### Finding the biaxial strain in the (0001) plane that gives SiGe3O8 (R-3) a chosen band gap

Runs with optB88-vdW in Quantum ESPRESSO 7.5 are used to find the biaxial strain in the (0001) plane that brings the band gap of SiGe3O8 (R-3) to 1.82 eV, within 0.04 eV. These calculations use structures previously relaxed with PBEsol. Calculations are available only at -2.4, -1.2, 0, +1.2 and +2.4 %.

A first run at 0 % yields 1.67 eV. Too low, but a single run gives no direction. A second run at +1.2 % gives 1.48 eV. A straight line through the last two runs reaches the target at about -0.9 %. The nearest available setting, -1.2 %, gives 1.82 eV. That lies close enough to the target of 1.82 eV, and the search stops here.